The biaxial strain in the (001) plane at which Fe2Ni9Pt (P4/mmm) reaches a target density

Which biaxial strain in the (001) plane gives Fe2Ni9Pt (P4/mmm) a density of 9.860 g/cm³, within 0.010 g/cm³? We address this with MACE-MPA-0 calculations in MACE 0.3.16. Calculations are available only at 0, +1, +2 and +3 %.

We begin with 0 %, which gives 10.018 g/cm³. The result to date is too high. The next step follows from the fact that stretching a crystal usually lowers its density. Setting +2 % gives 9.858 g/cm³. This agrees with the target within the tolerance, and the search ends. The exact value 9.860 g/cm³ corresponds to roughly +1.98 %, by interpolation between the runs.